The aim of this part of the work was to locate the strain along [1-100] under uniaxial stress for which the refractive index of HfS2 (CdI2 type) equals 3.03 within a tolerance of 0.01. The calculations were carried out with PBE+D3(BJ) in VASP 6.6.1. Since runs are possible only at -2, -1, 0, +1 and +2 %, the answer is restricted to these values.

At 0 %, the initial run gives 3.01.

Being too low, this result called for a second run to establish the direction of change. At -1 %, we obtain 3.03. The result is thus within the tolerance, and the search concluded after two runs in total.